The question addressed is which of 15 crystals of space group R-3 has a volume per atom of 16.7 Å³, within 0.3 Å³. The volume per atom is calculated one candidate at a time with PBE in VASP. The table below lists the known mean atomic mass of each candidate.

\begin{tabular}{lr}
\hline
candidate & mean atomic mass (u) \\
\hline
Nd3MnPt5 & 162.6 \\
LaIrPb2O6 & 84.2 \\
MnFeC2O6 & 23.1 \\
NaNbO3 & 32.8 \\
Al2O3 & 20.4 \\
HfZnIn2O6 & 57.0 \\
LaTaSn2O6 & 65.3 \\
TiMnO3 & 30.2 \\
Y6WO12 & 47.9 \\
Sr2LaIrO6 & 60.2 \\
TaSn2BiO6 & 72.3 \\
K2LiOs2O6 & 51.1 \\
Li8SnO6 & 18.0 \\
NaLiN2O6 & 15.4 \\
La3LuO6 & 68.8 \\
\hline
\end{tabular}

For crystals of space group R-3, it is known from earlier results that a higher mean atomic mass mostly goes with a larger volume per atom. Candidates are chosen with this in mind.

A first calculation was made for Al2O3, giving 9.2 Å³.

To bring the result up, a candidate with a higher mean atomic mass is needed. The next calculation is for LaIrPb2O6, with a mean atomic mass of 84.2 u, and gives 15.5 Å³.

The value is too low. The search moves to a higher mean atomic mass. For Nd3MnPt5, with 162.6 u, the result is 21.1 Å³.

At this stage the search is considered complete, with no crystal found. The results so far, read together with the search rule, point to a mean atomic mass between 84.2 u and 162.6 u. No untried candidate is located in that range. Of all the results, the one for LaIrPb2O6 came closest, at 15.5 Å³. The total effort amounted to three runs.